# Finding a crystal with a chosen product of resistivity and mean free path among crystals of two elements

Which of 10 crystals of two elements had a product of resistivity and mean free path of 5.8 ×10⁻¹⁶ Ω m², within 0.2 ×10⁻¹⁶ Ω m²? To find out, we calculated the product of resistivity and mean free path of one candidate at a time, using PBEsol in VASP.

The volume per atom of each candidate was already known from earlier calculations. We listed these values in the table below.

| candidate | volume per atom (Å³) |
|---|---|
| CuPt2 (I4/mmm) | 13.842 |
| SrSi (Cmcm) | 26.805 |
| TaAu3 (P4/mmm) | 16.985 |
| CuMo3 (Cu3Au type) | 14.312 |
| LaCu5 (P6/mmm) | 15.191 |
| AlAg (R-3m) | 16.165 |
| Ga2Sn (P6_3/mmc) | 20.997 |
| Y4O (Pm-3m) | 23.187 |
| RuMo (WC type) | 14.311 |
| YPt5 (P6/mmm) | 17.699 |

From earlier results we knew that, for crystals of two elements, the product of resistivity and mean free path mostly rose with the volume per atom. So when we needed a larger product of resistivity and mean free path, we looked at candidates with a larger volume per atom. As the first candidate we took LaCu5. The result was 10.4 ×10⁻¹⁶ Ω m². This was too high, so next we chose a crystal with a smaller volume per atom: CuPt2, whose volume per atom is 13.842 Å³. It gave 5.7 ×10⁻¹⁶ Ω m². This crystal met the target of 5.8 ×10⁻¹⁶ Ω m² within the tolerance, so we stopped.